# Pressure required for a target band gap of WMoSe2S2 (R3m)

Target: a band gap of 0.65 eV for WMoSe2S2 (R3m), within 0.01 eV, set by pressure. Runs use r2SCAN in VASP. All calculations use structures relaxed earlier with PBE+D3(BJ). Calculations are available only at 0, 1, 2 and 3 GPa.

At 0 GPa, the first result is 0.72 eV. With the first run at an extreme setting giving too high a value, the search can continue on one side only. It continues with 2 GPa, which gives 0.58 eV. A straight line through the last two runs reaches the target at about 1.0 GPa. The nearest available setting, 1 GPa, gives 0.65 eV. This meets the target within the tolerance, and no further runs are needed.